**Locating a prescribed longitudinal speed of sound among crystals with the antifluorite structure**

Of 11 crystals with the antifluorite structure, one with a longitudinal speed of sound of 2.92 km/s, within 0.09 km/s, is sought. Each candidate is calculated in turn with PET-OMAD-S in UPET.

The mean nearest-neighbour distance of each candidate is known from earlier calculations:

```
candidate  mean nearest-neighbour distance (Å)
Rb2Te                                     3.65
Mg2Pb                                     2.96
Li2S                                      2.45
Al2Pt                                     2.55
Na2S                                      2.82
In2Pd                                     2.75
Mg2Sn                                     2.92
Na2Te                                     3.14
K2S                                       3.18
K2Se                                      3.30
K2O                                       2.74
```

Earlier results for crystals with the antifluorite structure show that those with a larger mean nearest-neighbour distance mostly have a lower longitudinal speed of sound. This guides the choice among the candidates.

The first candidate is Al2Pt. Its longitudinal speed of sound: 4.90 km/s. Too high. Next candidate, larger in mean nearest-neighbour distance: K2S (3.18 Å), with 4.25 km/s. Too high, so a crystal with a larger mean nearest-neighbour distance is next: Rb2Te, with mean nearest-neighbour distance 3.65 Å. It gives 2.48 km/s. Too low, so a crystal with a smaller mean nearest-neighbour distance is next: K2Se, with mean nearest-neighbour distance 3.30 Å. It gives 3.34 km/s. Result: no crystal found. From the results so far and the rule that guided the search, the wanted crystal should have a mean nearest-neighbour distance between 3.30 Å and 3.65 Å. No untried candidate lies in this interval. Closest result: K2Se, with 3.34 km/s.